We looked for the pressure at which the lattice parameter c of SnSe2 (CdI2 type) comes to 5.3767 Å, give or take 0.0300 Å. All runs were done with LDA in CP2K 2026.2. The available runs cover 0, 2, 4, 6 and 8 GPa, and nothing in between or beyond.

At 0 GPa, the first result is 5.9018 Å. The value so far is too high. Since pressure usually shortens the lattice parameters, the next setting to try is 4 GPa, which gives 5.4737 Å. Since the last step helped but not enough, we push on to 6 GPa, which gives 5.3688 Å. This lands within the tolerance around the target of 5.3767 Å, so no further runs are needed. Between the runs, an interpolated estimate for exactly 5.3767 Å is about 5.85 GPa.